Crystals that contain titanium screened by Debye temperature

The task is to find, among 12 crystals that contain titanium, one with a Debye temperature of 310 K, within 20 K. Candidates are calculated one after another with PET-OMat-S in UPET 0.3.1. The table gives the known mean atomic mass of every candidate.

| candidate | structure | mean atomic mass (u) |
|---|---|---|
| ZrTiC2 | P-3m1 | 41 |
| TiCuPbH6 | F-43m | 36 |
| Ti3WSi8 | Amm2 | 46 |
| TiAlAs | Fdd2 | 50 |
| TiN | rock salt | 31 |
| Zr3Hf2TiN4 | Cm | 73 |
| TiSnSe2S2 | Cm | 65 |
| TiTa2Co9 | P4/mmm | 78 |
| Hf5TiCr2N8 | I4/mmm | 72 |
| Ti3Co2Pt2Si | Pm | 85 |
| Ti6BC3 | Amm2 | 33 |
| TiNbSi2 | Immm | 49 |

We can use a trend from earlier results for crystals that contain titanium: those with a higher mean atomic mass mostly show a lower Debye temperature.

Starting with ZrTiC2, we obtain 769 K. The result is too high. Going to a higher mean atomic mass leads us to Ti3Co2Pt2Si (mean atomic mass 85 u), with a result of 299 K. The result is within the tolerance, so this is the crystal we were looking for.